**Search over biaxial strain in the (111) plane for a chosen maximum zone-centre phonon frequency without LO shift of CaO (rock salt)**

For CaO (rock salt), the biaxial strain in the (111) plane is sought at which the maximum zone-centre phonon frequency without LO shift comes to 283.47 cm⁻¹ (within 2.00 cm⁻¹). Calculations with LDA in Quantum ESPRESSO 7.5 were used for this. Apart from -1.6, -0.8, 0, +0.8 and +1.6 %, no settings are accessible to the runs.

The first run, at 0 %, gives 292.07 cm⁻¹. Too high a value is obtained. To find the direction, a further run was made at -1.6 %, with a result of 310.58 cm⁻¹.

A straight line through the last two runs reaches the target at about +0.74 %. The nearest available setting is +0.8 %, which gives 284.40 cm⁻¹. This falls within the tolerance, so the search is complete after three runs.